**Identifying a crystal with a given formation energy among crystals of space group Cm**

We sought to identify which of 11 crystals of space group Cm has a formation energy of −2.38 eV/atom, to within 0.07 eV/atom, by calculating the formation energy of one candidate at a time with MACE-MPA-0 in MACE.

For reference, the previously calculated mean nearest-neighbour distance of each candidate is given in the table.

| candidate | mean nearest-neighbour distance (Å) |
|---|---|
| HfSiGeSnO8 | 1.88 |
| Mg2CdO3 | 2.02 |
| MgZnCd2O4 | 2.05 |
| Zn2CuO3 | 1.99 |
| Ta5NbN3 | 2.16 |
| Al3In3Bi2SbAs3 | 2.66 |
| Zn4Cd2TeSe2S3 | 2.46 |
| Al2InAs3 | 2.50 |
| Y3Ga2InN6 | 2.20 |
| ScAlIn4N6 | 2.08 |
| Hf3Nb3C5 | 2.18 |

For crystals of space group Cm, previous calculations indicate that those with a larger mean nearest-neighbour distance mostly also have a higher formation energy, and the next candidate was chosen on this basis.

The initial candidate was Y3Ga2InN6, whose formation energy came out at −0.76 eV/atom.

To lower the value, a candidate with a smaller mean nearest-neighbour distance was selected. HfSiGeSnO8, with 1.88 Å, gave −2.42 eV/atom.

This crystal thus satisfies the target of −2.38 eV/atom and concludes the search.